# Density of TiNiSn (half-Heusler) as a function of pressure

A target density of 7.62 g/cm³, with a tolerance of 0.02 g/cm³, is set for TiNiSn (half-Heusler). The required pressure is located by calculations with MS2 in GPAW 26.7.0. No settings other than 0, 2.5, 5 and 7.5 GPa can be used for runs.

The search is started at 0 GPa, where 7.38 g/cm³ is obtained. Because pressure raises the density, and the value so far is too low, the search was moved to 5 GPa. A value of 7.62 g/cm³ was found. The target of 7.62 g/cm³ is thereby met within the tolerance. No further runs are needed.